The target is a band gap of 0.35 eV for PbSe (rock salt), with a tolerance of 0.01 eV. The volume per atom is varied, and each setting is calculated with BLYP+D3(BJ) in VASP. Only the values 28.007, 28.591, 28.713, 28.873, 29.173, 29.756 and 30.34 Å³ can be sampled in the calculations.

A first run at 29.756 Å³ yields 0.50 eV. Too high so far. To find the direction, a second run is made at 28.713 Å³, giving 0.40 eV. From a straight line through the last two points, the target lies at about 28.19 Å³. The run at 28.007 Å³ gives 0.32 eV. A setting between 28.007 Å³ and 28.713 Å³ is next, since the target lies between their results. At 28.591 Å³, the value is 0.39 eV. The search stops here with no result within the tolerance. The neighbouring settings 28.007 Å³ and 28.591 Å³ bracket the target of 0.35 eV. The closer one is 28.007 Å³, at 0.32 eV. A linear estimate between them puts the target at about 28.26 Å³.